Using PBE in VASP, the minimum direct gap is calculated for one candidate after another, in order to find which of 8 crystals that contain bromine reaches 4.2 eV within 0.1 eV. The values of formation energy from earlier calculations are collected in the following table.

```
candidate   structure  formation energy (eV/atom)
Ag3Br2Cl        P-3m1                     -0.4043
CsBa2AsBr2      P-6m2                     -1.6291
CsTlHBr          P4mm                     -0.6287
Ca2PbBr6        P-3m1                     -1.6997
Pb2Br2O          Cmmm                     -0.9230
CsRbBr2          R-3m                     -1.8548
Na6IBrO2       P4/mmm                     -1.3590
Mg4PBr5         P-62m                     -1.2493
```

Among crystals that contain bromine, the minimum direct gap has in earlier results mostly fallen as the formation energy rises, and the search is guided accordingly. The first crystal calculated is Na6IBrO2, with a result of 1.9 eV. As the value falls short of the target, the next candidate should have a lower formation energy. This is CsRbBr2, at -1.8548 eV/atom, which gives 4.2 eV. This lies within the tolerance, and the crystal is accordingly the one sought.